Using PBEsol in ABINIT, I searched for the biaxial strain in the (0001) plane at which NaYSe2 (R-3m) has a density of 4.567 g/cm³, within 0.007 g/cm³. As for the grid, it covers -2.4, -1.6, -0.8 and 0 % and nothing in between, since no other settings could be run.

Starting at 0 %, the result is 4.480 g/cm³. Given that stretching a crystal usually lowers its density and that the result is too low, -0.8 % is next. That run returned 4.523 g/cm³. The last two results, joined by a straight line, hit the target at roughly -1.62 %. So next is -1.6 %, giving 4.568 g/cm³. With that, the target is met within tolerance and no further runs are needed.

The full list of runs, kept in the order they were carried out, is below.

\begin{tabular}{lr}
\hline
strain (\%) & density (g/cm³) \\
\hline
0 & 4.480 \\
-0.8 & 4.523 \\
-1.6 & 4.568 \\
\hline
\end{tabular}